Finding the biaxial strain in the (001) plane that gives Nb5C2N3 (Immm) a chosen density

Which biaxial strain in the (001) plane gives Nb5C2N3 (Immm) a density of 7.887 g/cm³, within 0.020 g/cm³? Calculations with PBE, carried out in VASP 6.6.1, settle this. Runs can be carried out at -2.4, -1.2, 0, +1.2 and +2.4 %, and at no other setting.

The first setting tried is 0 %. It gives 8.008 g/cm³.

Because stretching a crystal usually lowers its density, the search can respond to a value that is too high in a definite way. It continues with +2.4 %. That run gives 7.785 g/cm³.

Drawing a straight line through the two latest points places the target near +1.3 %. The run is made at +1.2 %, the nearest available setting, and gives 7.899 g/cm³.

The target of 7.887 g/cm³ is thus met within the tolerance. The search ends after three runs.